We seek the pressure at which MgCu2 (cubic Laves) has a change in volume per atom of -11.7 %, within 0.5 %. The answer comes from PBE calculations in GPAW. The available settings are 5, 10, 15 and 20 GPa. No others can be used.

At 5 GPa, the first run yields -4.8 %. The search started from an extreme setting. That run gave a value that was too high. All remaining settings therefore lie on one side. The next choice was 15 GPa, which gave -11.6 %. This is close enough to the target of -11.7 %. The search stops here.